Among 15 crystals that contain potassium, one is wanted with an effective electron mass of 0.425 mₑ, give or take 0.030 mₑ. The effective electron mass comes from PBEsol calculations in GPAW, run for one candidate at a time.

The table below lists the band gap of each candidate, taken from earlier calculations.

```
candidate	structure	band gap (eV)
K3SiF7	P4/mbm	6.133
K3SiCl7	P4/mbm	3.233
KNO3	R3m	3.030
K2SnSe3	P-1	1.618
KNaH2O2	Pm	2.881
KAlSi	half-Heusler	0.303
CsKAl2F8	P-4m2	6.518
KZr2BiO6	P4/mmm	2.083
KY2AgO4	C2/m	2.022
KNaI2O8	R-3m	2.052
KLaZr2O6	Amm2	3.185
K2LuCuI6	Fm-3m	1.314
KZnP	P-6m2	0.839
K5SnAs3	P2_1/c	0.594
K4AgAuP2	Cm	0.972
```

For crystals that contain potassium, earlier results point to a simple pattern: the band gap and the effective electron mass tend to rise together. A larger band gap mostly means a larger effective electron mass, and the choice follows from that.

The search starts with KNO3, which gives 2.533 mₑ. That is above the target. Next comes K5SnAs3, with a smaller band gap of 0.594 eV, and it gives 0.132 mₑ. The last two results, joined by a straight line, suggest a band gap of about 0.891 eV. Next is therefore KZnP, at 0.839 eV, the nearest remaining candidate, giving 0.139 mₑ. That is too low, so the next candidate has a larger band gap: K2SnSe3, with 1.618 eV. It gives 0.332 mₑ. A linear estimate from the last two results points to a band gap of about 1.993 eV. KY2AgO4, at 2.022 eV, is the nearest of those left, and its result is 0.441 mₑ. That matches 0.425 mₑ within the tolerance, so this crystal is the one sought, found after five runs.